# Finding the biaxial strain in the (0001) plane that gives ScInAg2O4 (P-3m1) a set volume per atom

UPET calculations with PET-MAD-S 1.6 guide the search. The target is a volume per atom of 14.448 Å³ for ScInAg2O4 (P-3m1), within 0.030 Å³. We vary the biaxial strain in the (0001) plane. We can run the calculation only at -1, 0, +1 and +2 %.

Run one uses 0 % and yields 14.255 Å³. Our current result is too low. Because stretching a crystal usually gives it more volume, we choose +2 % next. That run gives 14.682 Å³. The linear estimate from the last two runs is about +0.9 %. The nearest setting we can use is +1 %. The result is 14.468 Å³. The result is within the tolerance, so no further run is needed.

Here are all the runs in order.

| strain (%) | volume per atom (Å³) |
|---|---|
| 0 | 14.255 |
| 2 | 14.682 |
| 1 | 14.468 |